### Finding a crystal with a chosen work function among films that contain manganese

This section records a search among 14 films that contain manganese for one with a work function of 4.229 eV, with a tolerance of 0.020 eV. Candidates are calculated one after another with PBEsol using GPAW 26.7.0.

Earlier calculations provide the mean nearest-neighbour distance of every candidate, as listed in the following table.

```
candidate,crystal structure,film,mean nearest-neighbour distance (Å)
MnInNi2(110),Heusler,4.2 Å,2.4702
TiMn2Sn(100),Ama2,6.6 Å,2.4866
Mn2Sb(100),P4/nmm,5.8 Å,2.5014
MnAl2Fe(110),P4/mmm,6.1 Å,2.4720
MnNiTe2(10-10),P-3m1,3.5 Å,2.6216
Mn2AgPdAs2(001),P-4m2,6.5 Å,2.7232
Mn3BiSb2(10-10),–,"10 Å, Bi at the surface",2.6867
Mn3Al3Ir2(0001),–,"8 Å, Al at the surface",2.4624
MnAs(100),Pnma,8.1 Å,2.4099
Mn2Co2SiGe(11-20),P-6m2,4.0 Å,2.4266
LaMn2Ge2(101),I4/mmm,7.5 Å,2.5050
YMnSi(100),P4/nmm,3.9 Å,2.5046
TiMnGa2(110),Pmmm,4.4 Å,2.6359
MnTe(110),rock salt,3.9 Å,2.6697
```

For films that contain manganese, previous results indicate that the mean nearest-neighbour distance and the work function tend to move in opposite directions, a larger mean nearest-neighbour distance mostly accompanying a smaller work function. The next candidate is chosen with this in mind.

For Mn3BiSb2(10-10), the first candidate, the work function comes out at 4.331 eV. The value is too high. A crystal with a larger mean nearest-neighbour distance is taken next, Mn2AgPdAs2(001) (2.7232 Å), and gives 4.215 eV. The search therefore ends here, after two runs, with this crystal as the answer.